Using VASP with PBE, we search for the share of N replaced by S that brings the lattice parameter c of WMoN2 (Pmm2) to 5.042 Å within 0.007 Å. Calculations are available only at 0, 6.25, 12.5 and 25 %.

We begin at 12.5 % and obtain 5.055 Å.

The result lies above the target. To find the direction, we calculate at 6.25 % and obtain 5.038 Å. This is within tolerance, and the search ends.